We look for the biaxial strain in the (010) plane that brings the minimum direct gap of PbO (Pmn2_1) to 3.490 eV, allowing a deviation of 0.009 eV. The runs are GLLB-SC calculations carried out in GPAW. The calculations use crystal structures that had already been relaxed with another method, rev-vdW-DF2. Here the available settings are -1.6, -0.8, 0, +0.8 and +1.6 %, and results exist for no others.

Starting at 0 %, the result is 3.417 eV. The value is below the target, but one run alone does not show the direction, so we try +1.6 % next and obtain 3.484 eV. The result agrees with 3.490 eV to within the tolerance, and no further runs are needed.